What we set out to find was the strain along [1-100] under uniaxial stress that brought the volume per atom of Te (P3_121) to 33.815 Å³ within 0.030 Å³, using PBE+D3 calculations in SIESTA. Only the settings 0, +1, +2 and +3 % are admissible for the calculations.

We opened with a run at +3 %. It returned 34.214 Å³.

At this point the value was too high. We knew that stretching a crystal usually gives it more volume, so we moved to +2 %, which gave 33.960 Å³.

We drew a straight line through the last two points, which hit the target near +1.4 %. We ran at +1 %, the closest setting we had, and got 33.835 Å³.

That was within the tolerance, so we stopped there.